The goal is a minimum direct gap of 1.228 eV for MoSe2 (P6_3/mmc), within 0.020 eV. We look for the biaxial strain in the (0001) plane that gives it. The runs use MS2 in GPAW. The atoms were not relaxed in these runs. That step had been done before, with PBE+D3(BJ). The catch is that runs exist for 0, +1.2, +2.4 and +3.6 % and for nothing in between.

First try: 0 %. That gives 1.451 eV. With the extreme setting yielding an excessive value in the first run, the remaining candidates all lie on a single side. The subsequent calculation at +1.2 % returns 1.337 eV. The last two runs define a straight line. That line reaches the target around +2.3 %. So we go to +2.4 %, which gives 1.231 eV. This is close enough to 1.228 eV. We are done, after three runs.